Question: at which biaxial strain in the (001) plane does the volume per atom of TiH (P4_2/mmc) reach 10.30 Å³, within 0.02 Å³? The answer is obtained from PBE calculations in VASP. Calculations are available only at -1.5, 0, +1.5 and +3 %.

An initial calculation at -1.5 % gives 9.82 Å³.

It is known that stretching a crystal usually gives it more volume. As the value so far is too low, the search continued with 0 %. The result was 9.99 Å³.

By a linear estimate from the two latest runs, the target lies at about +2.7 %. The run is made at +3 %, the nearest possible setting, and gives 10.31 Å³.

This satisfies the tolerance for the target value 10.30 Å³, and the search ends after three runs.